Determination of the pressure at which Sr2HfTiO6 (P4/mmm) attains a specified lattice parameter a

Calculations with PBE, carried out in Quantum ESPRESSO 7.5, were used to determine the pressure at which the lattice parameter a of Sr2HfTiO6 (P4/mmm) equals 4.032 Å within 0.002 Å. Calculations are available only at the following settings: 0, 1.5, 3, 4.5 and 6 GPa.

At 0 GPa, the initial calculation yields 4.055 Å.

As pressure usually shortens the lattice parameters, and the value obtained so far was too high, the search continued with 3 GPa. The result was 4.031 Å.

The search therefore ends, having required two runs in total.